The question is at which biaxial strain in the (0001) plane the band gap of Sc2AlGaO6 (R3) reaches 4.634 eV, within 0.060 eV. Calculations with PBEsol in Quantum ESPRESSO 7.5 are used to answer it. Only the settings -1.2, 0, +1.2 and +2.4 % were available for the calculations.

At 0 %, the result was 4.792 eV.

As the value is too high and the direction is not yet known, a second point was calculated at +2.4 %. The result was 4.223 eV.

A straight line through the last two runs reaches the target at about +0.7 %. The nearest available setting, +1.2 %, gave 4.508 eV.

The target of 4.634 eV is bracketed by the results for 0 % and +1.2 %, which are neighbours among the available settings. Both miss the tolerance, so no setting is accepted. The result for +1.2 % is the closest, at 4.508 eV. By linear interpolation the target would be reached at about +0.7 %.